PBE calculations in CP2K 2026.2 locate the pressure that gives Al10WMo (P312) a change in volume per atom of −9.8 %, within 0.4 %. We can run calculations only at 4, 8, 12 and 16 GPa.

A first calculation at 12 GPa returns −7.9 %. That is too high, and one run does not show which way to go, so the second run uses 8 GPa. It gives −5.6 %.

The linear estimate from the last two runs puts the target near 15.3 GPa. We run the closest setting, 16 GPa, and get −10.0 %. This is close enough to −9.8 % to meet the tolerance, so no further runs follow.